Screening crystals that contain bismuth for a target shear modulus

Among 8 crystals that contain bismuth, the search looks for a shear modulus of 8 GPa, within 2 GPa. Each candidate is calculated in turn with SevenNet-0 in SevenNet 0.13.0.

The table lists the volume per atom of every candidate, taken from earlier calculations.

```
candidate            volume per atom (Å³)
NbSi2BiO8 (I-4m2)                  11.957
Ca4BiSbO (Cmcm)                    26.566
LaAl2BiO6 (P4/mmm)                 10.941
Bi4TeSeO4 (Cmmm)                   19.917
Sc2TiBiO6 (R3)                     12.761
In4BiAs3 (P-43m)                   32.174
NaBi2 (cubic Laves)                34.647
Ba2Pd4BiAs3 (I4mm)                 24.997
```

Earlier results for crystals that contain bismuth show that those with a larger volume per atom mostly have a lower shear modulus. This guides the choice here.

1. Calculated first, Ca4BiSbO has a shear modulus of 20 GPa.
2. Too high. Next comes In4BiAs3, with a larger volume per atom of 32.174 Å³, giving 13 GPa.
3. Above the target. A larger volume per atom is tried with NaBi2 (34.647 Å³), which gives 4 GPa.

Outcome: no match. The results and the search rule set a window for volume per atom from 32.174 Å³ to 34.647 Å³. No untried candidate lies in the window. The closest result was 4 GPa, for NaBi2.